### Searching among crystals that contain phosphorus for a wanted volume per atom

In this part I wanted to find out which of 13 crystals that contain phosphorus has a volume per atom of 26.405 Å³, within 0.500 Å³. I calculated the volume per atom for one candidate at a time with rev-vdW-DF2 in Quantum ESPRESSO. Since the mean atomic mass was already available for all candidates, I collected it in this table.

| candidate | structure | mean atomic mass (u) |
|---|---|---|
| P4IN | P3m1 | 44 |
| SiP | R3m | 30 |
| BP | R3m | 21 |
| Zn4P3 | R-3m | 51 |
| AlB2P3 | Cmcm | 24 |
| Al3B3P2N4 | P3m1 | 19 |
| AlSnPS | P3m1 | 52 |
| SiPbP2 | R3m | 74 |
| SnP | R3m | 75 |
| InBPN | P-6m2 | 43 |
| GeP | R3m | 52 |
| Ga2B2PN3 | Pmm2 | 29 |
| GaB3P2N2 | P-6m2 | 24 |

Among crystals that contain phosphorus, a higher mean atomic mass mostly goes with a larger volume per atom, according to earlier results. This helped me decide which candidate to try. I began the search with Zn4P3 and obtained 16.526 Å³. Because the result was too low, I looked for a higher mean atomic mass and chose SnP at 75 u. I got 26.465 Å³. I took this crystal as the answer, having made two runs.